For InAlN2 (P3m1), the aim was to find the strain along [0001] under uniaxial stress at which the volume per atom reaches 13.427 Å³, to within 0.010 Å³. The calculations were made with MACE-MPA-0 in MACE. Only the settings -1.5, 0, +1.5 and +3 % can be run, and no values in between.

I began at 0 %, which gave 13.234 Å³. With the result too low, I relied on the fact that stretching a crystal usually gives it more volume. That points towards +1.5 %, which gave 13.330 Å³. A linear estimate based on the last two runs gives about +3.0 %, so I took the nearest available setting, +3 %. It gave 13.432 Å³. As this is within the tolerance, no further runs were needed. The search took three runs in total.

For completeness, the table below gives every run, in the order in which it was carried out.

\begin{tabular}{lr}
\hline
strain (\%) & volume per atom (Å³) \\
\hline
0 & 13.234 \\
1.5 & 13.330 \\
3 & 13.432 \\
\hline
\end{tabular}